The task is to find the biaxial strain in the (0001) plane at which the volume per atom of Ta2VN3 (P-6) reaches 10.14 Å³, within 0.02 Å³. LDA calculations in GPAW provide the answer. The setup permits calculations at -2.25, -1.5, -0.75 and 0 % and at no other settings.

We start at −2.25 % and obtain 9.90 Å³. The current result is too low, and stretching a crystal usually gives it more volume. The search therefore tries −0.75 % next and obtains 10.13 Å³. The result lies within the tolerance, which ends the search after two runs.